## Locating the share of Hf replaced by Zr that yields the required longitudinal speed of sound in HfSiC2 (Cm)

The aim is to find the share of Hf replaced by Zr at which the longitudinal speed of sound of HfSiC2 (Cm) reaches 7.3 km/s, to within 0.1 km/s. This is determined from calculations with PET-MAD-S 1.6 in UPET 0.3.1. The settings open to calculation are limited to 25, 50, 75 and 100 %.

A first run at 25 % yields 6.1 km/s.

With the first result too low at an end of the range, only one side of the settings was left to try. Setting 50 % came next and yielded 6.5 km/s.

A linear estimate from the last two runs puts the target at roughly 100 %. The closest setting available is 100 %, and it gives 7.3 km/s.

The result is within the tolerance, and no further runs are needed.